For Al2Ga (I4/mmm), we vary the pressure until the mean nearest-neighbour distance matches 2.752 Å within 0.004 Å. All runs use PBEsol in VASP. The available settings are limited to 0, 2.5, 5 and 7.5 GPa.

At 0 GPa, the first calculation yields 2.834 Å. We know that pressure usually brings the atoms closer together. As the present value is too high, the search continues with 5 GPa and obtains 2.775 Å. A straight line through the last two runs reaches the target at about 6.9 GPa. The nearest available setting is 7.5 GPa, which gives 2.752 Å. This lies within the tolerance of the target, and the search ends here.